This search varies the share of Ti replaced by C for TiO2 (P6_222). The target is a formation energy of -1.5570 eV/atom, give or take 0.1000 eV/atom. The calculations use PBE in ABINIT. Runs are possible only at 0, 33.3, 66.7 and 100 %.

The first run, at 100 %, gives -0.5632 eV/atom.

The first run at an extreme setting gave a value that was too high. This leaves settings on one side only. We therefore try 66.7 %. The result is -1.4936 eV/atom. The result lies within the tolerance. No further runs are needed.